### Locating the thickness of a film with (11-20) faces at which ScInN2 (R-3m) reaches a target surface energy

ScInN2 (R-3m): the thickness of a film with (11-20) faces is sought at which the surface energy equals 1.98 J/m² within 0.01 J/m². Runs use PBE in the unnamed plane-wave code. Runs are available only at 4.9, 8.2, 11.5 and 14.8 Å.

Run 1 at 11.5 Å yields 1.94 J/m². The result falls short of the target, but one point does not fix the direction. Second run at 14.8 Å: 1.93 J/m². The last change took the value away from the target. At 4.9 Å, on the other side, the result is 2.10 J/m². The results at 4.9 Å and 11.5 Å enclose the target, so 8.2 Å, which lies between them, is tried next. Result: 1.98 J/m². This meets the target. Result: 8.2 Å, 1.98 J/m², after four runs.

The following table lists each of the runs above in the order in which they were carried out.

```
thickness (Å)  surface energy (J/m²)
11.5                            1.94
14.8                            1.93
4.9                             2.10
8.2                             1.98
```